At which biaxial strain in the (100) plane does the density of Na4Tl3Cd (P-4m2) reach 5.937 g/cm³, within 0.010 g/cm³? Calculations with revPBE in SIESTA 5.4.2 should answer this. Keep in mind that runs are restricted to -3, -2, -1 and 0 %.

Run one is at -1 % and yields 6.019 g/cm³. So far the result is too high. We know that stretching a crystal usually lowers its density. That points to 0 %, which gives 5.931 g/cm³. That matches 5.937 g/cm³ within the tolerance, so no more runs are needed.